The question for this part of the work was which of 8 crystals that contain magnesium reaches a Young's modulus of 91 GPa, within 2 GPa. We answered it with BEEF-vdW calculations in VASP, one candidate after another.

As a starting point, the volume per atom of each candidate, obtained in earlier calculations, is given in the table below.

\begin{tabular}{lrr}
\hline
candidate & structure & volume per atom (Å³) \\
\hline
Mg2AlAgSe4 & I-42m & 26.5 \\
MgZn3C4N8 & R-3m & 11.2 \\
MgHf3N4 & Pm-3m & 11.4 \\
MgSnPbS3 & P3m1 & 23.8 \\
Mg2Al2Te2S3 & P-3m1 & 25.3 \\
MgSn3C4N8 & R-3m & 15.4 \\
MgSnPbTe3 & P3m1 & 32.6 \\
Mg3ZnSi2 & Pn-3m & 20.4 \\
\hline
\end{tabular}

Within crystals that contain magnesium, earlier results show the volume per atom and the Young's modulus moving in opposite directions for the most part, with a larger volume per atom mostly meaning a lower Young's modulus, and this informed the order of the search. The first candidate was MgSnPbS3, whose Young's modulus came out as 76 GPa. This is too low, so we turned next to a crystal with a smaller volume per atom, namely Mg3ZnSi2, whose volume per atom is 20.4 Å³. It gave 93 GPa. The search therefore stopped with this crystal as the one being looked for.